### Finding a target band gap among crystals of space group I-42m

The question here was which of the 10 crystals of space group I-42m reaches a band gap of 2.768 eV to within 0.100 eV. I used WC in GPAW and calculated the candidates one after the other. Before these calculations, I had relaxed the crystal structures with r2SCAN. I started from the known mean atomic mass of the candidates, listed below.

```
candidate   mean atomic mass (u)
CoCu2GeTe4                    96
CaCu2GeSe4                    69
Zr3HfO8                       48
Rb3NbO8                       40
KLaSn2O6                      51
ScGaAg2S4                     57
HfTi3O8                       38
Na3NbO8                       24
Cu3AsSe4                      73
Cu3PTe4                       92
```

My choice was guided by a trend in earlier results for crystals of space group I-42m: those with a higher mean atomic mass mostly have a smaller band gap.

The first candidate I calculated was Cu3AsSe4, and its band gap came out as 0.000 eV. Because the result was too low, I looked for a lower mean atomic mass and chose Na3NbO8 at 24 u. I got 2.733 eV. I took this crystal as the answer, having made two runs.